## Adjustment of the strain normal to the plane of Si3Sn (R3m) by variation of the biaxial strain in the (0001) plane

The strain normal to the plane of Si3Sn (R3m) is to be brought to -0.850 %, within 0.090 %, by choice of the biaxial strain in the (0001) plane. Runs at several settings are calculated with PET-OMAD-S in UPET 0.3.1. Only the settings -1.5, -0.75, +0.75 and +1.5 % can be used for the runs.

The search is started at -1.5 %, where 0.892 % results. It is known that a crystal that is stretched in a plane usually gets thinner across it. With the current value too high, the search was therefore moved to +0.75 %, which gave -0.442 %. Linear estimation from the last two runs points to about +1.44 %, so +1.5 % is used as the nearest setting. This yields -0.868 %. With this, the target of -0.850 % is met within the tolerance, and the search is ended.